Among 10 films with (11-20) faces that contain arsenic, is there one whose ionisation energy comes to 5.403 eV, within 0.020 eV? The ionisation energy of each candidate is worked out in turn, using HSEsol in VASP. The structures used here come from an earlier relaxation with PBE, a different method from the one used for the values.

The table that follows sets out the band gap for each candidate, taken from earlier calculations.

| candidate | crystal structure | film | band gap (eV) |
|---|---|---|---|
| Ga4SbAsP2(11-20) | – | 8 Å, As at the surface | 1.81 |
| Al2GaSbAs2(11-20) | P3m1 | 8.4 Å | 1.53 |
| AlIn2As3(11-20) | P3m1 | 6.4 Å | 1.05 |
| ZnSnAs2(11-20) | P3m1 | 4.2 Å | 1.93 |
| Cd2Si2BiAs3(11-20) | – | 8 Å, Bi at the surface | 0.68 |
| GaInAs2(11-20) | R3m | 6.3 Å | 0.94 |
| Al4SbAs2P(11-20) | R3m | 10.2 Å | 1.07 |
| In3SbAsP(11-20) | P3m1 | 6.6 Å | 1.03 |
| In2AsP(11-20) | R3m | 8.6 Å | 1.60 |
| AlIn2AsP2(11-20) | P3m1 | 4.2 Å | 2.59 |

Among films with (11-20) faces that contain arsenic, a larger band gap has usually gone hand in hand with a higher ionisation energy. That pattern steers the search.

The first candidate is Al2GaSbAs2(11-20), with an ionisation energy of 5.506 eV.

To bring the value down, the next choice has a smaller band gap: Al4SbAs2P(11-20), at 1.07 eV, giving 5.470 eV.

Too high, so we turn to a smaller band gap, choosing GaInAs2(11-20) (0.94 eV), which gives 5.402 eV.

This is the crystal being sought, so the search ends here.